## Target minimum direct gap of Al3GaSb3As (Cm): search over the biaxial strain in the (100) plane

We search for the biaxial strain in the (100) plane that gives Al3GaSb3As (Cm) a minimum direct gap of 0.34 eV within 0.02 eV. The minimum direct gap is calculated with PBEsol in GPAW 26.7.0. Only the settings -2, -1, 0, +1 and +2 % are available for calculation.

The first run, at 0 %, gives 0.41 eV. The result is above the target. A second run at +1 % is needed to find the direction. It gives 0.33 eV. The deviation from 0.34 eV is within the tolerance. In total, the search took two runs.